At what biaxial strain in the (001) plane does the band gap of MgO (Pm-3n) reach 2.654 eV, within 0.007 eV? We answer this with PBEsol calculations in ABINIT. The geometry of each crystal was relaxed earlier, using PBE. Only a fixed set of settings can be run: -3, -2, -1 and 0 %.

The first try is at 0 %, and it gives 2.796 eV. Since the first setting was at the end of the list and gave a value that is too high, the remaining settings all lie on one side. We take −1 %. The result is 2.761 eV. Good direction, but we need more. At −3 % the result is 2.659 eV. That is within the tolerance, so the search stops here.